We searched 13 crystals that contain lead for one with a mean nearest-neighbour distance of 2.206 Å, within 0.030 Å, computing the mean nearest-neighbour distance of each candidate in turn with SevenNet-l3i5 in SevenNet 0.13.0. For each candidate the mean atomic mass was known beforehand, as the table shows.

```
candidate   structure  mean atomic mass (u)
TiMnPb2O6      P4/mmm                    61
Zr2Pb2Se5S       Amm2                   102
TaPb2BiO6        I4/m                    90
PbTiO3           P4mm                    61
CdPbP2          P-4m2                    95
HgPbSe2          P3m1                   141
GaCu6Pb          Pmm2                    82
Pb2SO5           C2/m                    66
Si2Ge2PbC        P3m1                    70
Ga2PbO4          Ama2                    59
Sn2Pb3O7       I4/mmm                    81
AgPbF6            P-1                    54
NbSi2Ge4Pb         Pm                    81
```

The choice is guided by earlier results for crystals that contain lead, in which a higher mean atomic mass mostly came with a larger mean nearest-neighbour distance.

1. The first candidate is GaCu6Pb, whose mean nearest-neighbour distance comes out as 2.565 Å.
2. Since the result is too high, we chose AgPbF6, whose mean atomic mass is lower at 54 u, and obtained 2.098 Å.
3. Too low, so a higher mean atomic mass was needed next. TiMnPb2O6, with a mean atomic mass of 61 u, yields 2.121 Å.
4. The result is under the target, so the next choice was Pb2SO5, with its higher mean atomic mass of 66 u. It gives 1.808 Å.
5. The result for Pb2SO5 moved away from the target, against the rule of thumb, so the mean atomic mass is clearly not all that counts. We continued the search nonetheless. Since the result is too low, we chose Sn2Pb3O7, whose mean atomic mass is higher at 81 u, and obtained 2.198 Å.

This is within the tolerance, so the crystal sought has been found after five runs.